At which biaxial strain in the (001) plane does Nb3B4 (Immm) have a mean nearest-neighbour distance of 2.032 Å? We accept a deviation of 0.002 Å. The calculations use PET-OMAD-S in UPET. The available settings are -3, -2, -1 and 0 %. No other values can be used.

Run 1 is at 0 %. We get 2.064 Å. With -2 % we get 2.049 Å. We chose this setting because the last value was too high and stretching a crystal usually moves its atoms apart.

That was the right direction, but we are not there yet. Next we run at -3 %. It gives 2.033 Å. This is within the tolerance, so the search ends.